# Strain along [111] under uniaxial stress needed for a chosen density in Ni2CuSn (Heusler)

This entry tracks a search for the strain along [111] under uniaxial stress that brings the density of Ni2CuSn (Heusler) to 9.73 g/cm³, within 0.01 g/cm³, using PET-MAD-S 1.6 calculations in UPET. Calculations are available only at the following settings: -2.4, -1.2, 0, +1.2 and +2.4 %.

The first run, at 0 %, gives 9.60 g/cm³.

The value so far is too low. Since stretching a crystal usually lowers its density, the next setting to try is -1.2 %, which gives 9.67 g/cm³.

A straight-line estimate through the last two runs lands at about -2.2 %. Since -2.4 % is the nearest available setting, that was run next, giving 9.73 g/cm³.

That is close enough to the target of 9.73 g/cm³, and the search ends.